Our question concerns MgZn4CdO6 (P2/m): what biaxial strain in the (001) plane brings its minimum direct gap to 1.019 eV, give or take 0.007 eV? To find out, we run PBE calculations in SIESTA. You are limited to the settings -1.6, -0.8, 0, +0.8 and +1.6 %, and no runs can be made at values in between.

Our first run is at −1.6 %, and it comes out at 1.103 eV.

Since the first run already sat at an end of the range and came out too high, the search can only move the other way. 0 % gives 1.054 eV.

The linear estimate based on the last two runs is about +1.14 %. Since +0.8 % is the nearest setting we have, we run there and find 1.032 eV.

If we draw a straight line through the two most recent results, it meets the target near +1.27 %. We therefore run at +1.6 %, the closest setting we can use, and get 0.999 eV.

No available setting meets the target of 1.019 eV. It lies between the results for the neighbouring settings +0.8 % and +1.6 %, yet both miss it by more than the tolerance allows. Of these, +0.8 % comes closest with 1.032 eV, while linear interpolation between them places the target at roughly +1.12 %.

For reference, all of these runs are collected in the following table in the order they were made.

| strain (%) | minimum direct gap (eV) |
|---|---|
| −1.6 | 1.103 |
| 0 | 1.054 |
| 0.8 | 1.032 |
| 1.6 | 0.999 |